The aim was to find, among 15 crystals of four elements, one whose longitudinal speed of sound is 3.615 km/s to within 0.200 km/s, calculating candidates one after another with PET-OMat-S+D3(BJ) in UPET.

From earlier calculations, the candidates have the following values of mean nearest-neighbour distance.

```
candidate    structure  mean nearest-neighbour distance (Å)
LiGeBS4            I-4                               2.0345
Y2Ni2SiTe          R3m                               2.5875
Al2InAsP2        I-4m2                               2.4167
YScInN3           P3m1                               2.3129
Rb4CdAsP           R3m                               3.0278
MgAlSe2I          P2/m                               2.5950
Al2InP2N          Imm2                               2.0954
Li2CdSnS4        I-42m                               2.4050
Ga2In4As3P3         Cm                               2.4924
Li2ZrWO6            R3                               1.9593
Mg2Cd2HgTe5         C2                               2.7889
ZnCd3Se3S         Amm2                               2.5248
TiWBi2O8            C2                               1.9631
YSc2InN4          Pmm2                               2.2647
Y4AlGaN6            R3                               2.0501
```

For crystals of four elements, earlier results show a lower longitudinal speed of sound mostly where the mean nearest-neighbour distance is larger, so this trend guides the search.

For Al2InP2N, the first candidate, the longitudinal speed of sound is 6.612 km/s.

The result exceeds the target, so the next choice was Mg2Cd2HgTe5, with its larger mean nearest-neighbour distance of 2.7889 Å. It gives 3.099 km/s.

A linear estimate from the last two results points to a mean nearest-neighbour distance of about 2.6870 Å. Among those left, MgAlSe2I (2.5950 Å) is closest, with a result of 3.752 km/s.

This lies within the tolerance around the target of 3.615 km/s, so this crystal is the one sought, found after three runs.